Finding the pressure that gives RbAgI2 (P-3m1) a chosen mean nearest-neighbour distance

At which pressure does the mean nearest-neighbour distance of RbAgI2 (P-3m1) reach 3.11 Å, within 0.01 Å? Calculations with PBEsol in VASP 6.6.1 answer this. Calculations are available only at the following settings: 0, 1, 2, 3 and 4 GPa.

The search begins at 0 GPa, where the result is 3.18 Å. The value so far is too high. Since pressure usually brings the atoms closer together, the next setting should lie on the side this indicates, so we try 1 GPa. It gives 3.14 Å. From a straight line through the two most recent results, the target lies at about 1.8 GPa. So the next run is at 2 GPa, the nearest available setting. It gives 3.11 Å. That is close enough to 3.11 Å, and the search stops after three runs.

The runs described above are set out in the next table, in the same order in which they were carried out.

```
pressure (GPa),mean nearest-neighbour distance (Å)
0,3.18
1,3.14
2,3.11
```